Which of 13 crystals of space group R-3m has a maximum zone-centre phonon frequency without LO shift of 100 cm⁻¹, within 20 cm⁻¹? This was determined by calculating the maximum zone-centre phonon frequency without LO shift of one candidate at a time in UPET with PET-OMat-S. Values of mean nearest-neighbour distance known from earlier calculations are listed below for each candidate:

| candidate | mean nearest-neighbour distance (Å) |
|---|---|
| Fe2CoNi | 2.5103 |
| Ni4PdPt | 2.3838 |
| Ga4C3 | 2.0260 |
| ZrTaW2Mo4 | 2.7506 |
| CuAu3I4 | 2.9405 |
| AuSbO2 | 2.1150 |
| LaPd2Si | 2.6939 |
| CdPbTe2 | 3.1295 |
| CrFeCo4Ge2 | 2.4681 |
| CdSnS2 | 2.8128 |
| ScVC2 | 2.1543 |
| CoPtSi2Ge2 | 2.4026 |
| LaOF | 2.4667 |

Earlier results for crystals of space group R-3m indicate that those with a larger mean nearest-neighbour distance mostly have a lower maximum zone-centre phonon frequency without LO shift, and the choice was guided by this.

Starting with AuSbO2, a value of 557 cm⁻¹ is found.

This is too high, so a crystal with a larger mean nearest-neighbour distance is taken next: CuAu3I4, with a mean nearest-neighbour distance of 2.9405 Å. It gives 114 cm⁻¹.

This crystal meets the tolerance and is the one that was looked for.